The question here was which of the 8 crystals of space group P4/mmm reaches a density of states near the Fermi level of 0.19 states/eV per atom to within 0.01 states/eV per atom. I used SCAN in VASP 6.6.1 and calculated the candidates one after the other. For the geometry of each crystal I used structures relaxed earlier with r2SCAN. Since the mean atomic mass was already available for all candidates, I collected it in this table.

```
candidate,mean atomic mass (u)
InSb,118
Ba2TiNbO6,51
TaNbRu6,110
Sr2NbSnO6,48
CuSnPF,58
ZnPtTeSe,117
Ba2TiVO6,47
Ba2TiTaO6,60
```

Earlier results for crystals of space group P4/mmm show that those with a higher mean atomic mass mostly have a higher density of states near the Fermi level. I used this to guide my choice.

1. My first calculation was for TaNbRu6, with a result of 1.11 states/eV per atom.
2. Since the result was above the target, I moved to a lower mean atomic mass and tried Ba2TiVO6 (47 u), which gave 0.19 states/eV per atom.

I took this crystal as the answer, having made two runs.